Reaching a chosen density in Zn2GaCuSe4 (R3m) by adjusting biaxial strain in the (0001) plane

We want to find the biaxial strain in the (0001) plane at which Zn2GaCuSe4 (R3m) attains a density of 5.334 g/cm³, to within 0.010 g/cm³. This is done with a series of calculations using PBEsol in VASP. The settings available for the runs are limited to -1, 0, +1 and +2 %.

A first calculation at 0 % returns 5.397 g/cm³. The result up to this point is too high. It is known that stretching a crystal usually lowers its density, so the setting has to be shifted accordingly, and with +1 % the calculation gives 5.330 g/cm³. This lies within the tolerance of the target, so the search ends here.